Among 9 crystals of space group R3m, a crystal with an effective electron mass of 0.4 mₑ, within 0.1 mₑ, was sought. Candidates were calculated one after another using PBEsol in GPAW. The following values of band gap, one per candidate, came from earlier calculations.

```json
[
  {"candidate": "ScAgS2", "band gap (eV)": 1.00},
  {"candidate": "Ba2HF3", "band gap (eV)": 4.02},
  {"candidate": "MgCdTe2", "band gap (eV)": 1.30},
  {"candidate": "LiAsSe2", "band gap (eV)": 0.48},
  {"candidate": "Al3InSb3As", "band gap (eV)": 0.54},
  {"candidate": "ScAgO2", "band gap (eV)": 1.86},
  {"candidate": "SiGe4SnN8", "band gap (eV)": 1.49},
  {"candidate": "ScAgSe2", "band gap (eV)": 0.66},
  {"candidate": "ZnCdSe2", "band gap (eV)": 0.63}
]
```

The choice was guided by earlier results for crystals of space group R3m: in most of them, a larger band gap came with a larger effective electron mass.

ZnCdSe2 was calculated first and gave 0.1 mₑ.

The result was below the target, so the next candidate had a larger band gap. This was MgCdTe2 (1.30 eV), which gave 0.1 mₑ.

To bring the value up toward the target, SiGe4SnN8 was taken next for its larger band gap of 1.49 eV. The result was 0.4 mₑ.

This crystal met the tolerance, and the search ended with it. In total, three runs were made.